**Which of the films that contain zirconium has the required ionisation energy?**

The task is to find, among 11 films that contain zirconium, a crystal whose ionisation energy is 7.835 eV within 0.200 eV. Each candidate is calculated in turn with HSE06@PBE, using GPAW. It should be borne in mind that the atomic positions and cell shapes come from a prior relaxation with PBEsol.

The following table lists the band gap of the candidates, as found in earlier calculations.

| candidate | crystal structure | film | band gap (eV) |
|---|---|---|---|
| ZrPtGe(110) | half-Heusler | 10.8 Å | 0.3 |
| Ba2ZrS4(100) | I4/mmm | 12.3 Å | 1.9 |
| ZrS2(001) | P2_1/c | 15.6 Å | 1.9 |
| Zr3Hf2O10(100) | – | 9 Å, Hf at the surface | 5.0 |
| MgZr2O5(001) | Cmcm | 10.4 Å | 5.3 |
| ZrGeO4(100) | C2/m | 16.9 Å | 5.3 |
| ZrO2(110) | I4_1/amd | 5.6 Å | 5.8 |
| Zr5Si5Se4O16(001) | – | 13 Å, Se at the surface | 1.4 |
| ZrSiC2(11-20) | P6_3mc | 5.0 Å | 0.8 |
| Zr3Hf3Se4O8(001) | – | 8 Å, Se at the surface | 2.6 |
| Cs2ZrI6(111) | Fm-3m | 6.7 Å | 3.2 |

In earlier results for films that contain zirconium, those with a larger band gap have mostly had a higher ionisation energy, so we choose candidates with this in mind.

The first candidate is Ba2ZrS4(100), whose ionisation energy comes out at 5.093 eV.

The target has not been reached, and so the next choice is ZrO2(110), with a larger band gap (5.8 eV). This gives 7.920 eV.

This is the crystal we were looking for, so the search ends here.